The aim was to find the biaxial strain in the (0001) plane at which the strain normal to the plane of Cd2TeSe (R3m) reached -1.00 %, within 0.20 %. Each run was a PBE calculation in the unnamed plane-wave code. No runs were possible at settings other than -2.4, -1.2, +1.2 and +2.4 %.

The first calculation was done at -1.2 % and gave 0.96 %. At this point the result was too high. It is known that a crystal that is stretched in a plane usually gets thinner across it, so the search moved to +1.2 %. This gave -0.94 %. This met the target within the tolerance. In all, two runs were made.